# Screening of crystals of space group P-42m for a target density

It is to be found which of 14 crystals of space group P-42m reaches a density of 5.334 g/cm³ to within 0.200 g/cm³. For this, PBEsol calculations in VASP 6.6.1 are run on one candidate at a time. Each candidate is listed below with its mean atomic mass, which was known beforehand.

```json
[
  {"candidate": "Zn5CdP4", "mean atomic mass (u)": 56},
  {"candidate": "SrLiAlIn2P4", "mean atomic mass (u)": 53},
  {"candidate": "Si14GeSn", "mean atomic mass (u)": 37},
  {"candidate": "Cu8SO3", "mean atomic mass (u)": 49},
  {"candidate": "AlGa2BN4", "mean atomic mass (u)": 29},
  {"candidate": "Au8SO3", "mean atomic mass (u)": 138},
  {"candidate": "ScAl2InN4", "mean atomic mass (u)": 34},
  {"candidate": "B4Sb2AsP", "mean atomic mass (u)": 49},
  {"candidate": "NaAgO", "mean atomic mass (u)": 49},
  {"candidate": "Ag8SO3", "mean atomic mass (u)": 79},
  {"candidate": "YScAl2N4", "mean atomic mass (u)": 30},
  {"candidate": "Al4SbAs2P", "mean atomic mass (u)": 51},
  {"candidate": "MgCd2Cu3P4", "mean atomic mass (u)": 56},
  {"candidate": "ZrHf2GeO8", "mean atomic mass (u)": 54}
]
```

Among crystals of space group P-42m, a higher mean atomic mass has mostly been found together with a higher density in earlier results. The choice of the next candidate is guided by this.

A first calculation was made for YScAl2N4, giving 3.872 g/cm³.

To bring the result up, a candidate with a higher mean atomic mass is needed. The next calculation is for B4Sb2AsP, with a mean atomic mass of 49 u, and gives 5.402 g/cm³.

This is the crystal that was looked for, and no further candidates are examined. In total, two runs were required.